## Selection by mean nearest-neighbour distance from crystals of two elements

The search covers 10 crystals of two elements. Mean nearest-neighbour distance is calculated successively with WC in GPAW until a value within 0.040 Å of 2.346 Å is found. The following table lists the known mean atomic mass of each candidate.

```
candidate	structure	mean atomic mass (u)
K2S	antifluorite	37
CdS	rock salt	72
NiRu	P4/mmm	80
CaF2	fluorite	26
CoH	rock salt	30
SiO2	P6_222	20
GeF3	Fm-3m	32
HfB2	P6/mmm	67
Ag3Pd	P-6m2	108
CdO	rock salt	64
```

Earlier results for crystals of two elements show that those with a higher mean atomic mass mostly have a larger mean nearest-neighbour distance. This guides the choice of candidates. For K2S, the first candidate, the calculation gives 3.178 Å. The result exceeds the target. The next choice, CaF2, has a lower mean atomic mass of 26 u and gives 2.344 Å. This is the crystal being searched for, and the search ends.